The task: find, among 9 crystals that contain iodine, a crystal whose maximum zone-centre phonon frequency without LO shift equals 287.6 cm⁻¹ to within 10.0 cm⁻¹. PBE+D3(BJ) calculations in VASP handle one candidate at a time. Earlier calculations give the volume per atom of each candidate, as the following table lists.

| candidate | structure | volume per atom (Å³) |
|---|---|---|
| SnPbI4 | P2/m | 41.00 |
| LaI2 | I4/mmm | 34.73 |
| Bi2Te2ICl | P3m1 | 34.79 |
| RhAsI | P3m1 | 21.92 |
| MgI2 | R-3m | 33.58 |
| YIO | P4/nmm | 23.24 |
| BiSbI6 | P312 | 41.42 |
| CsI | rock salt | 57.25 |
| BiIO | P4/nmm | 24.33 |

We let earlier results guide the choice: for crystals that contain iodine, the maximum zone-centre phonon frequency without LO shift is mostly lower where the volume per atom is larger.

1. A first calculation for CsI yields 62.4 cm⁻¹.
2. Too low, so we turn to a smaller volume per atom and pick SnPbI4 (41.00 Å³). The result is 129.2 cm⁻¹.
3. The result falls short of the target. Next comes MgI2 (R-3m), whose volume per atom is smaller at 33.58 Å³, and it yields 266.9 cm⁻¹.
4. The value lies below the target, so the next candidate has a smaller volume per atom: BiIO at 24.33 Å³, giving 428.4 cm⁻¹.

To meet the target of 287.6 cm⁻¹, the wanted crystal should have a volume per atom between 24.33 Å³ and 33.58 Å³, as the rule and the results so far indicate. No candidate that remains untried lies there. The search ends with MgI2 (R-3m) nearest, at 266.9 cm⁻¹.